Tuning the mean nearest-neighbour distance of CoRhRu2 (Pmm2) by biaxial strain in the (001) plane

A series of PET-OMat-S calculations in UPET was undertaken to establish the biaxial strain in the (001) plane at which the mean nearest-neighbour distance of CoRhRu2 (Pmm2) lies within 0.0030 Å of 2.6106 Å. The runs are restricted to 0, +1, +2 and +3 %, and no other settings are available.

The initial run was made at 0 % and produced 2.6011 Å.

The value obtained so far is too low. Since stretching a crystal usually moves its atoms apart, the next run was made at +2 %, which gives 2.6249 Å.

A linear estimate from the last two results places the target at about +0.8 %. The run was made at +1 %, the closest setting available, and yielded 2.6161 Å.

The available settings do not permit a result within the tolerance. The results for 0 % and +1 %, which are adjacent, bracket the target of 2.6106 Å without either falling inside the tolerance. The setting +1 % comes nearest, with 2.6161 Å, and linear interpolation gives an estimate of about +0.6 % for the target.